You wanted to know what pressure brings the band gap of MgZn2SnO4 (P-42m) to 0.715 eV, give or take 0.005 eV. I ran PBE calculations in FLEUR to find out. The set-up only allows runs at 0, 4, 8 and 12 GPa, so I can't check any intermediate values.

I started at 4 GPa, which gave 0.749 eV. That is above the target. To see which way the value moves, a second run was needed, and at 0 GPa it gave 0.784 eV. Fitting a straight line to the last two runs points to about 7.9 GPa. The run at 8 GPa, as close to that as the settings allow, gave 0.718 eV. That falls within the tolerance, so no further runs were needed.